For YFe2Si2 (I4/mmm), the biaxial strain in the (001) plane is sought at which the volume per atom equals 15.055 Å³ within a tolerance of 0.020 Å³. The calculations use PET-OMat-S in UPET. At settings other than -1, 0, +1 and +2 %, no runs could be done.

A first run is made at +2 %. It gives 15.215 Å³. It is known that stretching a crystal usually gives it more volume. With the current value too high, the search therefore moves to 0 %, where the result is 14.896 Å³. A linear estimate from the last two results places the target near +1.0 %. The run is made at +1 %, the closest available setting, and yields 15.049 Å³. This result is close enough to the target of 15.055 Å³, so the search stops here, after three runs in total.

Each of the runs discussed above appears in the table below, in order of execution.

| strain (%) | volume per atom (Å³) |
|---|---|
| 2 | 15.215 |
| 0 | 14.896 |
| 1 | 15.049 |